## Searching crystals with the cubic perovskite structure for a target Young's modulus

Which of 11 crystals with the cubic perovskite structure has a Young's modulus of 158.9 GPa, within 7.0 GPa? We calculate the Young's modulus for one candidate at a time, with PBE in VASP 6.6.1. We already know the volume per atom of every candidate from earlier calculations. Here they are.

| candidate | volume per atom (Å³) |
|---|---|
| HgReO3 | 12.43 |
| CsBaI3 | 62.53 |
| RbHgF3 | 19.80 |
| GeSiO3 | 9.41 |
| MgTlH3 | 13.18 |
| YFeO3 | 10.77 |
| SrZrO3 | 14.55 |
| AlRuO3 | 10.16 |
| CsCuCl3 | 24.81 |
| SrPbO3 | 15.79 |
| CaTaO3 | 13.05 |

Earlier data on crystals with the cubic perovskite structure show a trend. Those with a larger volume per atom mostly have a lower Young's modulus. We let this trend guide the search.

Candidate one is GeSiO3. The calculation gives 321.7 GPa. Above the target. Next comes CsCuCl3, with a larger volume per atom of 24.81 Å³. It gives 45.9 GPa. A straight line through the last two results puts the target at a volume per atom of about 18.50 Å³. RbHgF3 comes nearest among those left, with 19.80 Å³. It gives 39.8 GPa. The result for RbHgF3 moves away from the target. This goes against the rule of thumb. So the volume per atom is not all that counts. The search goes on. We need a higher value, so we move to a smaller volume per atom. AlRuO3 has 10.16 Å³ and gives 204.6 GPa. The linear estimate gives a volume per atom of about 12.83 Å³. Of the crystals left, CaTaO3 lies nearest, at 13.05 Å³. We get 160.1 GPa. This is within the tolerance of the target, and the search stops after five runs.